### Tuning the band gap of Si3Ge5 (P3m1) through the pressure

The pressure is varied until the band gap of Si3Ge5 (P3m1) lies within 0.004 eV of 0.190 eV. The band gap is obtained with PBE in FLEUR. Only the settings 0, 2, 4 and 6 GPa are available for calculation.

The first run, at 0 GPa, gives 0.246 eV.
At the starting setting, which lies at one end of the range, the value came out too high. All remaining candidates lie on one side of this setting. Of these, 2 GPa was run next. Its result is 0.226 eV.
A linear estimate gives about 5.6 GPa. The nearest setting that can be used is 6 GPa. It gives 0.163 eV.
A straight line through the last two runs reaches the target at about 4.3 GPa. The nearest available setting is 4 GPa, which gives 0.192 eV.
The deviation from 0.190 eV is within the tolerance. In total, the search took four runs.